Cs2PbO3 (Cmcm): setting the band gap through the choice of share of Cs replaced by K

The aim was a band gap of 2.702 eV for Cs2PbO3 (Cmcm), to within 0.020 eV, by adjusting the share of Cs replaced by K. The calculations used HSE03 in VASP. Structural relaxation was carried out separately, with PBEsol, prior to these calculations. No settings other than 0, 25, 50, 75 and 100 % can be used for the runs.

At 50 %, the calculation gives 2.567 eV. The value is below the target. Since one point does not indicate the direction, I tried 75 % next, which gave 2.534 eV. Since the previous step went the wrong way, 0 % was tried next and gave 2.702 eV. This lies within the tolerance, so the search ends here.